**Finding the biaxial strain in the (001) plane that gives GeSnO3 (C2/m) the wanted volume per atom**

We looked for the biaxial strain in the (001) plane at which the volume per atom of GeSnO3 (C2/m) comes to 13.85 Å³, give or take 0.03 Å³. All runs were done with PET-OMat-S+D3(BJ) in UPET 0.3.1. The available runs cover -1.5, -0.75, 0, +0.75 and +1.5 %, and nothing in between or beyond.

At 0 %, the first result is 13.52 Å³. The value so far is too low. Since stretching a crystal usually gives it more volume, the next setting to try is +1.5 %, which gives 13.86 Å³. This is close enough to the target of 13.85 Å³, and the search ends after two runs.